Using LDA in VASP, we look for the biaxial strain in the (001) plane at which TiCu (P4/nmm) reaches a Fermi velocity of 4.33 ×10⁵ m/s, allowing a deviation of 0.02 ×10⁵ m/s. We cannot choose the setting freely, because runs are possible only at -4.5, -3, -1.5 and 0 %.

A first calculation at -1.5 % yields 4.13 ×10⁵ m/s.

This value lies below the target. One run alone does not tell us in which direction to go, so we try -3 % next and obtain 4.32 ×10⁵ m/s.

This is within the tolerance of the target, so the search ends here.